The task in this exercise is to find the share of Se replaced by Te that brings the volume per atom of Sb4Se3S3 (P2_1/m) to 28.2 Å³, to within 0.2 Å³, using r2SCAN+D3(BJ) as implemented in VASP 6.6.1. Calculations are available only at the following settings: 0, 16.7, 66.7, 83.3 and 100 %.

We begin at 83.3 % and obtain 29.0 Å³.

The value is too high, but one result does not show the direction. A second run at 16.7 % gives 26.5 Å³.

Next, a straight line through the two latest points suggests about 62 %. The nearest available choice, 66.7 %, yields 28.3 Å³.

That value lies close enough to the target of 28.2 Å³, and the search stops after three runs.